Search over 11 films with (010) faces. Target ionisation energy: 4.786 eV within 0.080 eV. Each candidate is a separate LDA calculation in GPAW 26.7.0. The following table gives the mean nearest-neighbour distance of each candidate. All values come from earlier calculations.

| candidate | crystal structure | film | mean nearest-neighbour distance (Å) |
|---|---|---|---|
| Bi3SbTe5Se(010) | Cm | 8.6 Å | 2.8172 |
| La2S3(010) | Pnma | 8.2 Å | 2.7183 |
| Al2In2As3P(010) | Cm | 8.2 Å | 2.4312 |
| BiSeI(010) | Pnma | 8.4 Å | 2.7658 |
| SiGeN2O(010) | Cc | 11.2 Å | 1.6857 |
| GeSe2(010) | Fdd2 | 15.5 Å | 2.3642 |
| Ge2SiN4(010) | P2_1/m | 6.0 Å | 1.7228 |
| NbAlO4(010) | Cmmm | 9.7 Å | 1.8839 |
| Ga2S3(010) | Cc | 9.5 Å | 2.2303 |
| ZrHfO4(010) | Pmmn | 3.5 Å | 1.9608 |
| Pt3Se4S2(010) | Cm | 3.7 Å | 2.2838 |

Known trend for films with (010) faces: as mean nearest-neighbour distance rises, ionisation energy mostly falls. The choice of candidates follows this. GeSe2(010) is calculated first. It gives 5.922 eV. The result is above the target. Bi3SbTe5Se(010) has a larger mean nearest-neighbour distance (2.8172 Å) and is tried next. It gives 4.810 eV. This crystal fits. The search is complete after two runs.